We want a density of 9.768 g/cm³ for Fe2NiRu (P4/mmm), within 0.004 g/cm³. The setting to change is the strain along [001] under uniaxial stress. All runs are PBEsol calculations in VASP 6.6.1. Only a fixed set of settings can be used. These are 0, +1, +2 and +3 %.

The first setting is +1 %. It gives 9.737 g/cm³.

With the value too low, and knowing that stretching a crystal usually lowers its density, we choose 0 %. This run gives 9.769 g/cm³.

This meets the target. The search is over after two runs.